Among 12 sheets that contain tin, we seek an electron affinity of 4.642 eV, allowing a deviation of 0.050 eV. Calculations with r2SCAN+D3(BJ) in VASP 6.6.1 proceed one candidate at a time. Earlier calculations give the band gap of each candidate, as the following table lists.

```
candidate                     form  band gap (eV)
Pt2Sn3S10             single layer            2.0
Pt2SnSe4S2                2 layers            1.5
GeSn3S8               single layer            1.5
Hf2Sn2Se5S3           single layer            1.2
SnS2         turned 180°, S over S            1.9
PtSnSe2S2                 2 layers            1.3
Sn3S2O4               single layer            3.4
TiSn2Se6                  2 layers            0.3
ZrPtSn2Se8            single layer            0.6
HfSn3S8               single layer            1.2
SnPbI6                single layer            1.1
SnH4N2F2                  2 layers            4.1
```

The choice of the next candidate follows a trend seen in earlier results for sheets that contain tin: a larger band gap mostly comes with a smaller electron affinity.

We begin with Hf2Sn2Se5S3, which gives 5.128 eV. We are above the target and move to SnS2, whose band gap of 1.9 eV is larger. This gives 5.220 eV. Here SnS2 departs from the expected trend and moves away from the target, so more than the band gap matters. The search continues. Since the result exceeds the target, the next candidate has a larger band gap. We take Pt2Sn3S10 (2.0 eV) and find 4.655 eV. The crystal therefore satisfies the condition, and the search stops here.